Using PBEsol in the unnamed code, we look for the biaxial strain in the (110) plane that gives TiN (rock salt) a density of 5.474 g/cm³, within 0.008 g/cm³. Calculations are available only at the following settings: -0.5, 0, +0.5 and +1 %.

We begin at +0.5 % and obtain 5.494 g/cm³. It helps here to recall that stretching a crystal usually lowers its density. The value obtained so far is too high, so the next run uses +1 %, on the side this indicates, and yields 5.456 g/cm³. Between the results for +0.5 % and +1 %, which are neighbours among the available settings, lies the target of 5.474 g/cm³. Neither result falls within the tolerance, so no setting satisfies the search. The nearer is +1 %, giving 5.456 g/cm³, and a straight line between the two results would reach the target at about +0.76 %.